At which biaxial strain in the (0001) plane does the minimum direct gap of Na3Sb (P6_3/mmc) reach 0.545 eV, within 0.004 eV? To answer this I ran calculations with PBE+D3(BJ) in the unnamed code. The calculations can only be carried out at -1.5, -0.75, 0, +0.75 and +1.5 %, so the answer is limited to these settings.

A first run at 0 % gave a value of 0.566 eV. This value is too high. As one run does not show which way to go, I tried -1.5 % next, which gave 0.601 eV. The last two runs, joined by a straight line, suggest about +0.90 %. At +0.75 %, the nearest setting available, the result was 0.544 eV. As this is within the tolerance, no further runs were needed. The search took three runs in total.

I have collected all of these runs in the following table, in chronological order.

| strain (%) | minimum direct gap (eV) |
|---|---|
| 0 | 0.566 |
| -1.5 | 0.601 |
| 0.75 | 0.544 |